**Adjusting the biaxial strain in the (0001) plane until Al2In (CdI2 type) has the required density**

I looked for the biaxial strain in the (0001) plane at which the density of Al2In (CdI2 type) hits 4.95 g/cm³ (tolerance 0.01 g/cm³), using PBEsol in GPAW 26.7.0. Runs are only available at -3, -2, -1 and 0 %.

First run at 0 %, result 4.79 g/cm³. The value is too low, and since stretching a crystal usually lowers its density, the next run uses -1 %. It gives 4.86 g/cm³. The last two runs, joined by a straight line, put the target near -2.3 %. The closest available, -2 %, gives 4.93 g/cm³. Correct direction, too small a step. Next run at -3 %: 4.95 g/cm³. That is within the tolerance, so the search stops here.